This search targets a volume per atom of 14.587 Å³, within 0.010 Å³, for VMo3P4 (Pmm2), varying the strain along [001] under uniaxial stress. All runs use PBE in SIESTA. Runs can be performed at 0, +1, +2 and +3 %, and at no other setting.

A first calculation at 0 % gives 14.361 Å³. It is known that stretching a crystal usually gives it more volume. As the value was too low, the search moved to +1 %, and the result was 14.437 Å³. Linear estimation from the last two runs places the target near +3.0 %. The closest available setting, +3 %, gives 14.588 Å³. The run at +3 % gives 14.588 Å³, which meets the target of 14.587 Å³. The search took three runs.